Band gap across crystals that contain nitrogen and the search for a target value

We want to find, among 10 crystals that contain nitrogen, one with a band gap of 1.67 eV, give or take 0.10 eV. I calculate the band gap with MS2 in GPAW for one candidate after the other. We already have the mean nearest-neighbour distance of each candidate from earlier calculations. I have listed them here:

| candidate | mean nearest-neighbour distance (Å) |
|---|---|
| AlN (zinc blende) | 1.8958 |
| BN (zinc blende) | 1.5594 |
| InN (zinc blende) | 2.1615 |
| Al4SeCN2 (I-42m) | 1.9978 |
| CuBiNF (P3m1) | 2.0340 |
| GaN (zinc blende) | 1.9743 |
| Zr2CN (P4/mmm) | 2.3132 |
| YBe2N2Cl (P-6m2) | 2.0022 |
| BN (WC type) | 1.7993 |
| GaN (wurtzite) | 1.9715 |

In earlier results for crystals that contain nitrogen, the ones with a larger mean nearest-neighbour distance were mostly the ones whose band gap was smaller, and that guided the order of the search.

The first calculation, for AlN, gave 3.63 eV. That is too high, so the next candidate has a larger mean nearest-neighbour distance: InN, with 2.1615 Å. It gave 0.00 eV. The linear estimate from the last two results is a mean nearest-neighbour distance of about 2.0393 Å. The remaining candidate nearest to that is CuBiNF, at 2.0340 Å, and it gave 0.47 eV. Since the result is below the target, I moved to a smaller mean nearest-neighbour distance and took GaN (wurtzite) (1.9715 Å), which gave 1.79 eV. A straight line through the last two results puts the target at a mean nearest-neighbour distance of about 1.9772 Å. Of the candidates left, GaN (zinc blende) comes nearest, at 1.9743 Å, and it gave 1.60 eV. That matches the target of 1.67 eV within the tolerance, so this is the crystal I was looking for. It took five runs to find it.